Which of the 12 films that contain boron has an electron affinity within 0.1 eV of 4.0 eV? I calculated the candidates in turn with HSE06@PBE, using GPAW 26.7.0. Before these calculations, the structures were relaxed with a different method, PBEsol.

Earlier calculations provide the band gap for every candidate, as shown in the following table.

| candidate | crystal structure | film | band gap (eV) |
|---|---|---|---|
| LiBeBO3(010) | P-1 | 4.0 Å | 6.0 |
| GaBSbAs(11-20) | R3m | 7.7 Å | 1.2 |
| Al2BP3(100) | I-4m2 | 7.2 Å | 1.0 |
| BAsO4(100) | I-4 | 4.5 Å | 4.7 |
| GaBN2(11-20) | R3m | 8.6 Å | 3.4 |
| B2PN(11-20) | P3m1 | 8.6 Å | 1.6 |
| Al2BAs3(11-20) | P3m1 | 3.8 Å | 2.3 |
| GaBSO2(010) | Ima2 | 9.0 Å | 2.2 |
| Ga4BN5(10-10) | – | 14 Å, B at the surface | 3.2 |
| Al2B3P5(010) | Cm | 3.4 Å | 2.3 |
| RbBSe3(010) | P2_1/c | 18.4 Å | 2.6 |
| Ca3BN3(110) | P4/mmm | 12.5 Å | 1.7 |

Earlier results for films that contain boron show that those with a larger band gap mostly have a smaller electron affinity, and this is used to guide the choice of candidates.

The first candidate is Ca3BN3(110), with a calculated electron affinity of 1.7 eV.

Too low, so GaBSbAs(11-20) was next, as its band gap of 1.2 eV is smaller. The result was 4.0 eV.

The result agrees with 4.0 eV, which identifies this crystal as the one sought.